## Search among crystals that contain tantalum for a specified density

For 11 crystals that contain tantalum, the density is computed one by one with PBE using VASP 6.6.1, until a value of 2.67 g/cm³ within 0.30 g/cm³ is found. Known values of the mean atomic mass are given for all candidates in the following table.

| candidate | mean atomic mass (u) |
|---|---|
| HfTa3 (Cu3Au type) | 180.33 |
| Ta5Si (P6/mmm) | 155.47 |
| Ta3Si3N (P6/mmm) | 91.59 |
| ZrTa2C2 (P4mm) | 95.43 |
| Ta4Ge3 (P6/mmm) | 134.53 |
| ZrTa3N4 (Pmmm) | 86.26 |
| Ta3F (P6_3/mmc) | 140.46 |
| Na2Ta2AlSi (P4mm) | 77.16 |
| TaSi7 (Fm-3m) | 47.19 |
| La2Ta2O (P4/nmm) | 131.14 |
| Ta2Si4B (P4/mmm) | 69.29 |

In earlier results for crystals that contain tantalum, the mean atomic mass and the density mostly rise together: a higher mean atomic mass is accompanied by a higher density. The choice of candidates follows this trend. A first calculation is made for La2Ta2O, giving 8.47 g/cm³. Since the result is too high, a lower mean atomic mass is required. The candidate Ta2Si4B (69.29 u) gives 6.90 g/cm³. The value exceeds the target. Next, TaSi7 is chosen for its lower mean atomic mass (47.19 u), and 2.87 g/cm³ is obtained. The crystal looked for is thus identified, its result matching the target of 2.67 g/cm³.